Searching crystals of space group Pm for a chosen maximum zone-centre phonon frequency without LO shift

We're looking among 15 crystals of space group Pm for one with a maximum zone-centre phonon frequency without LO shift of 192.4 cm⁻¹, give or take 20.0 cm⁻¹. Each candidate is calculated with PET-OMat-S in UPET 0.3.1, one after the other. For each candidate the mean atomic mass is already available, as listed below.

```
candidate    mean atomic mass (u)
Zn3CdTe3S                      90
CuAg4PdSn2                    105
Co3PtGe4                       83
In2Cu3PdSn2                    96
Co2NiPtSi4                     60
Zr3HfSi4                       71
NiPd2RuSi4                     61
La2ScFeO6                      47
Ti3IrSi4                       56
Ga2In2SbAs3                    89
Ta2NbPO10                      46
Y4Sc2GaInN8                    46
Ni4Pt3RuSi8                    72
Mg2ZnCdTe4                     92
Pt7IrSi6Ge2                   117
```

We can lean on what is known for crystals of space group Pm. There, those with a higher mean atomic mass have mostly shown a lower maximum zone-centre phonon frequency without LO shift, and this guides the choice.

For the first run we take Zr3HfSi4 and get 384.1 cm⁻¹.

Since that's too high, we look for a higher mean atomic mass. For Ga2In2SbAs3 the mean atomic mass is 89 u, and the result is 237.0 cm⁻¹.

Too high. We go to a higher mean atomic mass and take Mg2ZnCdTe4, whose mean atomic mass is 92 u. That gives 264.4 cm⁻¹.

The rule of thumb doesn't hold for Mg2ZnCdTe4: the result got further from the target, so other things matter besides the mean atomic mass. We're over the target, so the next candidate should have a higher mean atomic mass. CuAg4PdSn2 has 105 u, and it comes out at 160.2 cm⁻¹.

Using a straight line through the two latest results, we'd want a mean atomic mass of about 101 u. Among those left, In2Cu3PdSn2 is nearest at 96 u, and its result is 193.3 cm⁻¹.

This is close enough to the target of 192.4 cm⁻¹, so the search can stop with this crystal.